### Matching a wanted volume per atom for Pt8Si7Ge (Pm) by adjusting the share of Pt replaced by Pd

We want the share of Pt replaced by Pd at which Pt8Si7Ge (Pm) has a volume per atom of 15.056 Å³, to within 0.020 Å³. The runs use PBEsol in VASP. The available settings are 0, 12.5, 62.5, 75 and 100 %. There are no runs at any other setting.

We start at 12.5 %. That gives 15.011 Å³. That is too low, and one run does not tell us which way to go. So a second run at 75 %: it gives 14.787 Å³.

The result moved away from the target. So we try 0 % instead, on the opposite side: 15.054 Å³. That is within the tolerance, so the search stops here.